**Search over biaxial strain in the (0001) plane for a chosen band gap of NaAlO2 (R-3m)**

The task is to find the biaxial strain in the (0001) plane at which the band gap of NaAlO2 (R-3m) reaches 6.08 eV, within 0.05 eV. Calculations with HSE06@PBE in GPAW 26.7.0 answer this. The structures used here come from an earlier relaxation with PBE. Calculations are available only at -2.4, -1.2, 0, +1.2 and +2.4 %.

A first calculation at 0 % yields 6.46 eV. The result is too high. A single run cannot show the direction. The next run is at -2.4 %, and it gives 6.72 eV. A linear estimate from the last two runs puts the target near +3.5 %. The closest setting that can be used is +2.4 %. The run there gives 5.99 eV. The results at 0 % and +2.4 % bracket the target. A run at +1.2 % lies between them. It yields 6.24 eV. +1.2 % and +2.4 % are neighbouring settings. The target of 6.08 eV lies between their results. Neither result is within the tolerance. The closer one is +2.4 %, with 5.99 eV. A straight line between the two results reaches the target at about +2.0 %.